### Finding the biaxial strain in the (0001) plane that gives W4Se5S3 (P3m1) a chosen band gap

This section looks for the biaxial strain in the (0001) plane at which the band gap of W4Se5S3 (P3m1) comes to 0.77 eV (to within 0.02 eV). The calculations use PBE+D3(BJ) in GPAW. Runs are possible at -3, -1.5, 0, +1.5 and +3 % and at no other settings.

A first calculation at 0 % yields 0.69 eV. The result falls short of the target, but it does not tell us which way to go. A second run at -1.5 % gives 0.72 eV.

A straight line through the last two runs reaches the target at about -4.0 %. The nearest available setting is -3 %, which gives 0.77 eV. This is within the tolerance of the target, and the search is complete.

Below, the runs just described are listed in the order in which they took place.

| strain (%) | band gap (eV) |
|---|---|
| 0 | 0.69 |
| -1.5 | 0.72 |
| -3 | 0.77 |